Matching a wanted band gap across films that contain magnesium

We search 13 films that contain magnesium for a band gap of 0.5 eV, allowing 0.1 eV. One candidate at a time is calculated with PW91 in SIESTA.

Previous calculations supply the mean nearest-neighbour distance for all candidates. They are collected in the following table.

```
candidate,crystal structure,film,mean nearest-neighbour distance (Å)
MgZnTe2(100),Pmn2_1,4.5 Å,2.668
CaMg2Bi2(0001),P-3m1,22.8 Å,3.009
MgSe(11-20),wurtzite,4.2 Å,2.545
MgO(001),rock salt,4.2 Å,2.131
Mg2TeSe(11-20),–,"9 Å, Se at the surface",2.622
Lu2YMg3(11-20),–,"10 Å, Y at the surface",3.226
MgTe(11-20),wurtzite,20.5 Å,2.808
MgZnSe2(11-20),–,"8 Å, Se at the surface",2.483
Mg2ZnO3(001),Immm,18.1 Å,2.098
Mg2TeS(11-20),–,"9 Å, S at the surface",2.529
Lu2Mg3Sc(11-20),–,"10 Å, Sc at the surface",3.180
LuMg(11-20),–,"10 Å, Lu at the surface",3.225
Mg2Zn2TeSe3(11-20),–,"8 Å, Te at the surface",2.503
```

Guide for the search: in earlier results for films that contain magnesium, a larger mean nearest-neighbour distance mostly came with a smaller band gap.

Starting with MgO(001), the band gap comes out as 3.6 eV. Too high, so we move to a larger mean nearest-neighbour distance. For CaMg2Bi2(0001), with 3.009 Å, the result is 0.5 eV. The match is within the tolerance, so the search over crystals is complete.